For SnPbO3 (I4/m), we searched for the biaxial strain in the (001) plane that brings the density to 7.602 g/cm³, allowing a deviation of 0.010 g/cm³, using PBEsol as implemented in VASP. Runs are available at -3, -2, -1 and 0 % and at no other settings.

Our first calculation was done at -1 %. It yields 7.394 g/cm³.

The value so far is too low. Since stretching a crystal usually lowers its density, the next run moved to -3 %, which gave 7.598 g/cm³.

That result lies within the tolerance, and no further runs were needed. The search took two runs in total.